Runs with PBEsol in VASP are used to find the pressure that brings the mean nearest-neighbour distance of Al3BSb4 (Pmm2) to 2.5181 Å, within 0.0010 Å. The choice is limited to 0, 1.5, 3 and 4.5 GPa, since runs are possible only there.

The search starts at 0 GPa, which gives 2.5373 Å. 3 GPa comes next and gives 2.5184 Å. It was chosen because the value so far is too high and pressure usually brings the atoms closer together. This meets the target of 2.5181 Å within the tolerance after two runs.